Screening crystals that contain gallium by band gap

Which of 16 crystals that contain gallium has a band gap of 4.47 eV, within 0.20 eV? We calculate the band gap with MS2 in GPAW, one candidate at a time. For the structure relaxation, PBEsol was used, which is not the method behind the values shown here. For every candidate, the mean atomic mass is already known. It is given in the following table.

| candidate | mean atomic mass (u) |
|---|---|
| GaIn2TlTe4 (I222) | 126.77 |
| Al2Ga (P-3m1) | 41.23 |
| GaInP2 (Aem2) | 61.62 |
| GaBSbN (P3m1) | 54.08 |
| Hf3ZnGa3Co2 (P-6) | 103.10 |
| AlGaO3 (R-3) | 28.94 |
| GaInSb2 (P-4m2) | 107.02 |
| GaAlAs2 (Cm) | 61.64 |
| AlGa2InAs4 (Pm) | 72.62 |
| Ga3SbAsP (P3m1) | 72.80 |
| GaB2P3 (I-4m2) | 30.71 |
| Li3AlGa2O6 (C2/m) | 23.60 |
| GaCuO2 (P6_3/mmc) | 41.32 |
| AlGa2N3 (Imm2) | 34.74 |
| GaP (wurtzite) | 50.35 |
| Ga3InSb2P6 (P-4m2) | 62.78 |

Earlier results for crystals that contain gallium show that those with a higher mean atomic mass mostly have a smaller band gap. We use this to guide the choice of the next candidate.

The search starts with GaCuO2, which gives 0.86 eV.

The value lies below the target. We therefore choose a crystal with a lower mean atomic mass, namely Li3AlGa2O6 (23.60 u), which gives 4.85 eV.

Drawing a straight line through the previous two points, the target should be near a mean atomic mass of 25.29 u. The nearest remaining candidate is AlGaO3, at 28.94 u, which gives 4.38 eV.

The search ends here, as this crystal matches what we were looking for.